Which biaxial strain in the (0001) plane brings the net spin moment per atom of TaNbCo4 (P-6m2) to a set value

At which biaxial strain in the (0001) plane does TaNbCo4 (P-6m2) have a net spin moment per atom of 0.00 μB, within 0.02 μB? To find out, we run PBE calculations in VASP at several settings. The geometries were taken from an earlier relaxation with PBEsol, a method different from the one used here. Calculations are available only at -2.4, 0, +1.2 and +2.4 %, so the answer has to be chosen from among these settings.

A first calculation at 0 % yields 0.21 μB. This is too high, and with a single run it is not clear which way to go, so a second run is made at +2.4 %. It gives 0.35 μB. Drawing a straight line through the last two results, we expect the target near -3.6 %. We therefore run at -2.4 %, the closest available setting, and obtain 0.00 μB. The result agrees with 0.00 μB to within the tolerance, and no further runs are needed.